Selecting from crystals of three elements by their minimum direct gaps

The task is to find, among 14 crystals of three elements, one whose minimum direct gap is 5.656 eV within 0.080 eV. Candidates are calculated one by one with LDA, using GPAW. Geometries were taken from an earlier relaxation with PBEsol. For every candidate the mean atomic mass is known in advance. The values are given below.

| candidate | structure | mean atomic mass (u) |
|---|---|---|
| ZnSnO3 | R-3 | 46.4 |
| K4BeSb2 | R-3m | 58.4 |
| AlGa5N6 | Pm | 38.3 |
| Li8HfO6 | R-3 | 22.0 |
| Zn2SiO4 | I-42d | 31.8 |
| Ca4Bi2O | I4/mmm | 84.9 |
| Ge3SnO8 | P2/m | 38.7 |
| MgCd2S3 | I-4m2 | 57.6 |
| Zr3HfSe8 | Pm | 90.3 |
| MoTeO6 | P4mm | 39.9 |
| NbCu3Se4 | P-43m | 74.9 |
| CaCu2O2 | I4_1/amd | 39.8 |
| TiGeO4 | Cmmm | 30.7 |
| Li3BiO4 | Pmn2_1 | 36.7 |

Earlier results for crystals of three elements show that those with a higher mean atomic mass mostly have a smaller minimum direct gap. This trend guides the choice of candidates.

The search starts with NbCu3Se4. Its minimum direct gap is 1.756 eV.

Being too low, the value points to a lower mean atomic mass. Accordingly, Li8HfO6 (22.0 u) is calculated next, giving 5.620 eV.

The crystal sought is therefore this one, found within the tolerance of the target after two runs.